The lattice parameter c of CdSe (wurtzite) is to be brought to 6.778 Å, within 0.020 Å, by a suitable choice of share of Cd replaced by Zn. The calculations use Stillinger-Weber in LAMMPS 22 Jul 2025. The choice is limited to 0, 25, 50, 75 and 100 %, since these are the only settings at which runs can be made.

The search starts at 0 %, with a result of 6.986 Å. The first run used a setting at one end of the available range, and its result was too high. Only settings on one side of it remain, so the next run uses 25 %, which gives 6.874 Å. Following a straight line through the last two runs, the target lies near 46 %. The next run uses 50 %, the nearest setting, and gives 6.765 Å. With 6.765 Å at 50 %, the target is reached. In total, three runs were made.

The runs described so far are gathered below, listed in the order in which they were performed.

| share replaced (%) | c (Å) |
|---|---|
| 0 | 6.986 |
| 25 | 6.874 |
| 50 | 6.765 |